The task was to set the pressure so that CdCuSn2O4 (P4mm) had a mean nearest-neighbour distance of 2.1287 Å, within 0.0007 Å. Calculations with rev-vdW-DF2 in VASP answered it. We could run the calculations at 0, 1, 2 and 3 GPa and at no other settings.

A first run at 0 GPa came out at 2.1386 Å. So far the result was too high. It is known that pressure usually brings the atoms closer together. That pointed to 2 GPa as the next setting. The run gave 2.1284 Å. This was within the tolerance. The search stopped.